**Search for the strain along [010] under uniaxial stress that gives NbW3SeS7 (Pm) a target density**

At which strain along [010] under uniaxial stress does NbW3SeS7 (Pm) have a density of 7.36 g/cm³? A deviation of up to 0.01 g/cm³ is accepted. The search uses PBE+D3(BJ) calculations run in VASP. Only the settings -1.5, -0.75, 0, +0.75 and +1.5 % are available for runs.

At +0.75 %, the first run gives 7.29 g/cm³. Status: the value is too low. Known relation: stretching a crystal usually lowers its density. Next setting: 0 %. Result: 7.32 g/cm³. By a straight line through the last two points, the target lies near -1.00 %. -0.75 % is the nearest setting available. It yields 7.36 g/cm³. This matches the target of 7.36 g/cm³ closely enough. The search ends.